### Films that contain niobium: search for a crystal with the required density of states near the Fermi level

Among 8 films that contain niobium, a crystal with a density of states near the Fermi level of 0.194 states/eV per atom (tolerance 0.030 states/eV per atom) was sought. Each candidate was calculated in turn with LDA in VASP 6.6.1. The table below records the mean nearest-neighbour distance of each candidate, as obtained in earlier calculations.

```
candidate,crystal structure,film,mean nearest-neighbour distance (Å)
HfNbN2(11-20),P-3m1,7.5 Å,2.1040
NbW(100),Cmmm,9.6 Å,2.6783
TiTaNbMo3(010),Cmm2,6.8 Å,2.6747
NbWMo(010),Fmm2,6.7 Å,2.6957
NbAlN2(11-20),R-3m,8.6 Å,1.9886
TaNbN2(11-20),P-6m2,7.3 Å,2.1190
Nb2AsP(010),Imm2,8.4 Å,2.4954
Ta2NbCN2(010),Amm2,4.6 Å,2.0063
```

Earlier results for films that contain niobium showed that those with a larger mean nearest-neighbour distance mostly had a higher density of states near the Fermi level. This trend was used to choose the next candidate. Run one was done for Ta2NbCN2(010) and gave 1.066 states/eV per atom. With the result too high, the search moved to a smaller mean nearest-neighbour distance: NbAlN2(11-20) (1.9886 Å), which gave 0.212 states/eV per atom. This crystal matched the requirement, and the search ended after two runs.